The minimum direct gap of sheets that contain gallium and the choice of a crystal

We now seek, among 10 sheets that contain gallium, a crystal with a minimum direct gap of 1.59 eV, allowing 0.04 eV. The minimum direct gap is obtained with PBEsol in Quantum ESPRESSO for one candidate after another. The table below lists the mean nearest-neighbour distance of each candidate, as known from earlier calculations.

| candidate | mean nearest-neighbour distance (Å) |
|---|---|
| GaIn3S4 | 2.440 |
| GaTlTeSe | 2.655 |
| GaIn3Se4 | 2.567 |
| GaBCO | 1.754 |
| GaIn2Te3 | 2.691 |
| GaIn2S3 | 2.422 |
| GaSbTe2S | 2.743 |
| AlGaO3 | 1.823 |
| GaIn3Te4 | 2.717 |
| Ga2SeS | 2.395 |

Within sheets that contain gallium, earlier results show a larger mean nearest-neighbour distance mostly paired with a smaller minimum direct gap, and this is what guides the choice here. The search starts with GaIn3Se4. Its minimum direct gap is 1.73 eV. The result lies above the target. We therefore turn to a crystal with a larger mean nearest-neighbour distance, namely GaIn2Te3 (2.691 Å), and obtain 1.57 eV. The result meets the target of 1.59 eV within the tolerance, and this crystal is the one sought.